Using r2SCAN+rVV10 (shifted to the HSEsol gap) in VASP, I search for the strain along [010] under uniaxial stress that gives SnS (Cmcm) a median optical transition energy of 2.964 eV, with a tolerance of 0.007 eV. The available settings are -1.6, -0.8, 0, +0.8 and +1.6 %. I cannot run the calculation at any other value.

Starting at 0 %, I get 3.004 eV.

The value is above the target. With a single run I cannot tell which direction lowers it, so I try -1.6 % next and get 2.931 eV.

A linear estimate from the last two runs puts the target near -0.88 %, so I run at -0.8 %, the closest setting available. It gives 2.967 eV.

This result is close enough to the target of 2.964 eV, and I end the search after three runs.